Among 13 crystals that contain tin, a crystal with a Young's modulus of 179.58 GPa, within 8.00 GPa, is sought. Calculations with MACE-MPA-0 in MACE are carried out for one candidate after another.

Values of the mean nearest-neighbour distance from earlier calculations are given below for all candidates.

| candidate | mean nearest-neighbour distance (Å) |
|---|---|
| V4GeSnC4 (Imm2) | 2.0196 |
| Ge2SnPbSe4 (P4/mmm) | 2.9625 |
| Si2Ge3Sn (Cm) | 2.4433 |
| CaTi2SnO6 (Fm-3m) | 2.1227 |
| Ga3Sn (Cm) | 2.5983 |
| Si3GeSn2 (I-4m2) | 2.5262 |
| SiGeSn2O8 (Cmm2) | 1.8874 |
| CsKSnCl6 (F-43m) | 2.7486 |
| FeCo2Sn3 (Cmmm) | 2.6254 |
| Sn4Te2SeS (C2/m) | 3.0284 |
| BaNb2SnO6 (P4/mmm) | 2.2343 |
| ScSi4Sn3 (Pm-3m) | 2.7977 |
| MoSn2 (I4/mmm) | 2.9110 |

A trend known from earlier results for crystals that contain tin was used: a larger mean nearest-neighbour distance mostly goes with a lower Young's modulus. Ga3Sn is calculated first. A Young's modulus of 33.45 GPa is obtained. With the result too low, V4GeSnC4 is taken next, as its mean nearest-neighbour distance of 2.0196 Å is smaller. It gives 58.60 GPa. Since the value is too low, a candidate with a smaller mean nearest-neighbour distance is chosen. SiGeSn2O8 (1.8874 Å) gives 291.13 GPa. Outcome of the search: no match found. The interval from 1.8874 Å to 2.0196 Å in mean nearest-neighbour distance was pointed to by the data and by the selection rule, and no untried candidate is located there. The closest value, 291.13 GPa, belongs to SiGeSn2O8.